Among 8 crystals of space group P4/nmm that contain cobalt, a crystal with a maximum atomic spin moment of 2.877 μB, within 0.060 μB, was sought. Candidates were calculated one after another using r2SCAN in VASP.

Values of volume per atom for each candidate, taken from earlier calculations, were as follows.

| candidate | volume per atom (Å³) |
|---|---|
| ZnAlFe2Co4 | 11.347 |
| AlFe2Co4Si | 11.137 |
| CoPdGe | 13.557 |
| Co2As | 12.285 |
| AlFe2Co4Ge | 11.440 |
| CdCoO2 | 11.463 |
| AlGaFe2Co4 | 11.345 |
| AlInFe2Co4 | 12.207 |

The choice was guided by earlier results for crystals of space group P4/nmm that contain cobalt: in most of them, a larger volume per atom came with a smaller maximum atomic spin moment.

The first calculation, for AlFe2Co4Si, gave 3.001 μB. The result was above the target, so the next candidate had a larger volume per atom. This was AlGaFe2Co4 (11.345 Å³), which gave 2.914 μB. With a result within the tolerance around the target of 2.877 μB, this crystal was taken as the match after two runs.